### Finding the thickness of a film with (100) faces at which WP2 (C2/m) reaches a set density of states near the Fermi level

This search concerns WP2 (C2/m): which thickness of a film with (100) faces gives a density of states near the Fermi level of 0.419 states/eV per atom, within 0.006 states/eV per atom? Each run is an RPBE calculation in Quantum ESPRESSO 7.5. Structural relaxation was done beforehand, with PBEsol. The settings available for the runs are 3.7, 7.4, 11.1 and 14.8 Å, and no others.

At 7.4 Å, the first result is 0.506 states/eV per atom.
That is too high. One run does not show which way to go, so a second run follows at 14.8 Å. It gives 0.416 states/eV per atom.
This meets the target of 0.419 states/eV per atom within the tolerance. The search is complete.